Here 9 crystals of three elements are screened for a Grüneisen parameter of 2.16, within 0.06. The Grüneisen parameter of each candidate is computed separately with PET-OMAD-S in UPET. For each candidate, the formation energy is available from earlier calculations. The table that follows gives these values.

| candidate | structure | formation energy (eV/atom) |
|---|---|---|
| TiNb3C4 | Pm-3m | -0.7275 |
| MgAgSn | half-Heusler | -0.1959 |
| TaCu3Te4 | P-43m | -0.1968 |
| Ti3RuOs2 | P-3m1 | -0.6997 |
| In3BP4 | P-43m | -0.0789 |
| SrPd2P2 | I4/mmm | -0.8981 |
| AlGa3Sb4 | P-43m | -0.1203 |
| Ga2InAs3 | I-4m2 | -0.2580 |
| Ba2PCl | R-3m | -1.6746 |

Within crystals of three elements, earlier results show a trend. Those whose formation energy is higher mostly have a Grüneisen parameter that is smaller. This trend guides which candidate is taken next.

The first candidate, In3BP4, gives 0.74.

Being below the target, this calls for a candidate with a lower formation energy. SrPd2P2, at -0.8981 eV/atom, gives 2.20.

With this result, the target of 2.16 is met within the tolerance. The crystal sought has thus been found.